Strain along [010] under uniaxial stress as a means of setting the minimum direct gap of Sr2HfTiO6 (Amm2)

We determine the strain along [010] under uniaxial stress at which the minimum direct gap of Sr2HfTiO6 (Amm2) reaches 3.02 eV to within 0.01 eV, using LDA calculations in SIESTA 5.4.2. All structures had been optimised with PBE before the present calculations. The settings considered here are limited to -3, -2, -1 and 0 %.

The search begins at 0 %, where the value is 3.11 eV. The starting setting lay at the end of the available range and produced a value that was too high. Only settings on one side are thus admissible, and -1 %, tested next, gives 3.05 eV. Although the last step approached the target, it fell short, so a run further on, at -2 %, is made. This yields 2.98 eV. The target of 3.02 eV lies between the results for the adjacent settings -2 % and -1 %, yet neither falls within the tolerance. The closer of the two is -1 %, at 3.05 eV, and linear interpolation places the target at approximately -1.4 %.